Looking through crystals of four elements for a set electron–phonon coupling constant

Here are 10 crystals of four elements. We want one whose electron–phonon coupling constant comes to 0.599, within 0.020. Candidates are calculated one after another with PBEsol in the unnamed code. For each candidate, the Drude plasma energy comes from earlier calculations. They are listed below.

```
candidate	structure	Drude plasma energy (eV)
Ta2VCN2	Pm	3.568
VWPC	R3m	4.095
YNi2B2C	I4/mmm	4.582
WMoSi2Ge2	Cmmm	2.545
TaNb2CN2	P-6m2	3.995
Ti2NbCN2	I4/mmm	6.478
TaAlCoPt	P4mm	4.499
Al3NiPtIr	P4mm	5.278
NbMo2CN2	P3m1	3.988
TiTaCN	P4/mmm	7.603
```

For crystals of four elements, the Drude plasma energy and the electron–phonon coupling constant tend to rise together. Earlier results show that a higher Drude plasma energy mostly means a larger electron–phonon coupling constant. The search follows that hint.

The first candidate is Al3NiPtIr. Its electron–phonon coupling constant comes out at 0.514. That is too low, so the next candidate should have a higher Drude plasma energy. The choice is Ti2NbCN2, whose Drude plasma energy is 6.478 eV. It gives 0.581. This crystal matches 0.599 closely enough. The search is over.